Films with (11-20) faces: a search by electron affinity

The candidates are 12 films with (11-20) faces. The goal is an electron affinity of 4.23 eV, within 0.09 eV. We calculate the electron affinity of one candidate after another, with PBEsol+D3(BJ) in VASP. Before these calculations, the structures were relaxed with PBEsol.

The band gap of every candidate is known from earlier calculations. Here they are.

```
candidate          crystal structure             film  band gap (eV)
ZnSiN2(11-20)                   P3m1            9.1 Å          1.083
AlGaInP3(11-20)                 P3m1            5.9 Å          0.511
Cd2AsBr(11-20)                  P3m1            4.4 Å          1.907
Zn2TeS(11-20)                   P3m1            6.1 Å          2.101
In2AsN(11-20)                   P3m1            7.7 Å          0.383
ZnS(11-20)                       R3m            7.6 Å          2.628
Na2Li2TeSe(11-20)                R3m            9.4 Å          2.243
K4TeSe(11-20)                   R-3m            5.6 Å          1.907
AlGaAsN(11-20)                  P3m1           10.6 Å          0.298
GeSn(11-20)                     P3m1  8.6 Å, H-capped          0.617
Al3InSb3As(11-20)                R3m           17.3 Å          0.445
InBAsP(11-20)                   P3m1            3.7 Å          1.014
```

We choose by band gap. For films with (11-20) faces, a larger band gap has mostly gone with a smaller electron affinity.

The first candidate is ZnS(11-20). Its electron affinity comes out as 3.52 eV. Too low. Next is Cd2AsBr(11-20), whose band gap is smaller (1.907 eV). The result is 3.68 eV. The result is below the target. We pick a crystal with a smaller band gap. This is ZnSiN2(11-20), at 1.083 eV. It gives 4.09 eV. Draw a straight line through the last two results. It meets the target at a band gap of about 0.802 eV. So we try GeSn(11-20), whose band gap is 0.617 eV. It gives 3.87 eV. GeSn(11-20) went the wrong way, against the rule of thumb. The band gap alone does not decide the result. We continue. To bring the value up, a crystal with a smaller band gap is chosen: AlGaAsN(11-20), at 0.298 eV. It gives 4.18 eV. This is the crystal we were looking for.